## Crystals that contain rhodium with a chosen formation energy

Search among 9 crystals that contain rhodium for a formation energy of -0.829 eV/atom, within 0.060 eV/atom. Each formation energy is calculated separately, with PBE+U in VASP. Earlier calculations give the volume per atom of each candidate:

| candidate | volume per atom (Å³) |
|---|---|
| Gd3Al8Rh3 (Immm) | 18.93 |
| EuTl2RhSi2 (Imma) | 24.52 |
| GdAl2Rh4Ge4 (I-42m) | 17.85 |
| Gd2Ga8Rh (P4/mmm) | 19.26 |
| V2RhMoO8 (C2/m) | 12.43 |
| V2RhO5 (Cmcm) | 11.98 |
| V2RhSbO6 (P1) | 11.80 |
| GdRhB2 (Pnma) | 12.95 |
| NiAgRhF6 (P4_2nm) | 13.63 |

The choice rests on earlier results for crystals that contain rhodium. In these, the volume per atom and the formation energy mostly rise together.

V2RhSbO6 is calculated first. It gives -1.862 eV/atom. The last result is too low. So a crystal with a larger volume per atom is next: Gd3Al8Rh3, with 18.93 Å³. It gives -0.686 eV/atom. Linear estimate from the last two results: a volume per atom of about 18.06 Å³. The nearest remaining candidate is GdAl2Rh4Ge4 (17.85 Å³). Result: -0.695 eV/atom. The last result is too high. So a crystal with a smaller volume per atom is next: NiAgRhF6, with 13.63 Å³. It gives -1.833 eV/atom. After four runs, no crystal was found. The wanted crystal should have a volume per atom from 13.63 Å³ to 17.85 Å³. This follows from the results and from the rule that guided the search. None of the remaining candidates falls in that window. The nearest value came from GdAl2Rh4Ge4: -0.695 eV/atom.